We now use GPAW and r2SCAN to find out at what biaxial strain in the (001) plane the volume per atom of CuAgGeS3 (Cm) comes to 20.04 Å³, allowing a tolerance of 0.02 Å³. Runs are possible at -2.25, -1.5, -0.75 and 0 %, and at no other settings in between or beyond these.

At 0 %, the first run comes out at 20.29 Å³.

With the value currently too high, we can use the fact that stretching a crystal usually gives it more volume. This points us to −1.5 %, which gives 20.03 Å³.

That falls within the tolerance, and the search is complete.